Sought: the strain along [001] under uniaxial stress that brings the density of ScAlO3 (Cm) to 3.527 g/cm³, within 0.006 g/cm³. Each run uses SevenNet-l3i5 in SevenNet. Only the settings -3.6, -2.4, -1.2 and 0 % are available for calculation, and no values in between can be run.

At 0 %, the first calculation gives 3.486 g/cm³. It is known that stretching a crystal usually lowers its density. Because the current value is too low, the next run used -2.4 % and obtained 3.537 g/cm³. With the target between the results at -2.4 % and 0 %, the run at -1.2 % follows and gives 3.508 g/cm³. No available setting meets the tolerance. The target of 3.527 g/cm³ falls between the results of the adjacent settings -2.4 % and -1.2 %, with -2.4 % the closer at 3.537 g/cm³. By linear interpolation the target would be reached at about -2.0 %.